### Which isotropic strain gives Ag2O (Pn-3m) the energy above the undeformed crystal we want

At what isotropic strain does the energy above the undeformed crystal of Ag2O (Pn-3m) come to 6 meV/atom (within 1 meV/atom)? To find out, we ran PBE calculations in the unnamed code. Runs can only be done at the following settings: +0.6, +1.2, +1.8, +2.4 and +3 %.

The first result, at +1.8 %, is 11 meV/atom. Given that the energy rises as the crystal is deformed further, and with the last value too high, the search moves on to +0.6 %. That run gives 1 meV/atom.

Since the target falls between +0.6 % and +1.8 %, the next run is at +1.2 %, in between. The result is 5 meV/atom. This falls inside the tolerance, so the search is finished.